# A prescribed minimum direct gap for ZrTiO4 (P2/c) and the biaxial strain in the (010) plane required to reach it

It is asked at which biaxial strain in the (010) plane the minimum direct gap of ZrTiO4 (P2/c) reaches 3.925 eV, within 0.007 eV. The question is answered by calculations with r2SCAN in VASP 6.6.1. The settings open to calculation are restricted to -3, -2, -1 and 0 %.

The starting point is 0 %, for which 3.783 eV is found. A value that is too low was obtained in the first run, which used the end point of the range of settings. The remaining settings all lie on one side of it, and -1 % is taken next. It gives 3.847 eV. From a straight line through the two most recent results, the target is expected at about -2.2 %. At -2 %, the closest setting available, 3.894 eV is obtained. A straight line drawn through the last two points meets the target at about -2.7 %. The next run is carried out at the nearest available setting, -3 %, with the result 3.929 eV. The tolerance is thereby met, and no further runs are needed.